Which of 9 crystals of space group P6_3/mmc that contain sulfur has an effective electron mass of 0.608 mₑ, within 0.010 mₑ? The effective electron mass is calculated for one candidate at a time with r2SCAN in VASP.

Values of the minimum direct gap are already available for all candidates from earlier calculations and are summarized in the following table.

| candidate | minimum direct gap (eV) |
|---|---|
| GaInS3 | 0.340 |
| PbS | 1.728 |
| GaCuS2 | 0.900 |
| Cs3AuS | 2.094 |
| Cs3CuS | 2.017 |
| BaPdS3 | 0.577 |
| BaPtS3 | 1.152 |
| Cs3AgS | 1.951 |
| NaS | 1.652 |

Earlier results for crystals of space group P6_3/mmc that contain sulfur show a tendency for the effective electron mass to be larger when the minimum direct gap is larger. This is used to guide the selection.

The search begins with BaPdS3. Its effective electron mass is 0.444 mₑ.

Since the result is too low, the next candidate should have a larger minimum direct gap. We choose BaPtS3, with 1.152 eV, and obtain 0.420 mₑ.

With BaPtS3, the value moves away from the target rather than toward it, showing that the minimum direct gap is not the only factor. The search goes on. Since the result is too low, the next candidate should have a larger minimum direct gap. We choose PbS, with 1.728 eV, and obtain 0.310 mₑ.

The calculation for PbS does not follow the rule of thumb, since the result moves away from the target. Other factors besides the minimum direct gap matter, so we continue. Since the result is too low, the next candidate should have a larger minimum direct gap. We choose Cs3CuS, with 2.017 eV, and obtain 0.601 mₑ.

This crystal matches the target of 0.608 mₑ within the tolerance and is the one that was looked for.